Screening crystals that contain aluminium by volume per atom

Our target is a volume per atom of 28.0 Å³, with a tolerance of 0.6 Å³, somewhere among 9 crystals that contain aluminium. We calculate the candidates one by one with PBEsol in VASP 6.6.1. The table below lists the mean atomic mass of each candidate, which is already known.

<table>
<tr><th>candidate</th><th>structure</th><th>mean atomic mass (u)</th></tr>
<tr><td>Al3InSn2O8</td><td>Cm</td><td>40.1</td></tr>
<tr><td>Al4GaAs3P2</td><td>I-4m2</td><td>46.4</td></tr>
<tr><td>Al2CuSn</td><td>P4mm</td><td>59.1</td></tr>
<tr><td>Al3AsP2</td><td>Cc</td><td>36.3</td></tr>
<tr><td>Al5InAs5P</td><td>Pm</td><td>54.6</td></tr>
<tr><td>Al3GaIn4N8</td><td>P3m1</td><td>45.1</td></tr>
<tr><td>YAlIn2N4</td><td>R3m</td><td>50.2</td></tr>
<tr><td>AlGaIn2Sb2As2</td><td>Pmm2</td><td>90.0</td></tr>
<tr><td>Ca2AlSb</td><td>Amm2</td><td>57.2</td></tr>
</table>

For crystals that contain aluminium, earlier results suggest that the volume per atom is mostly larger when the mean atomic mass is higher. The choice of candidates follows this trend.

The first candidate is Al3InSn2O8, and its volume per atom comes out as 13.5 Å³. The target lies above this result, so the search continues with AlGaIn2Sb2As2, which has a higher mean atomic mass of 90.0 u. It yields 28.5 Å³. Its result is within the tolerance, so the search stops here with this crystal as the answer.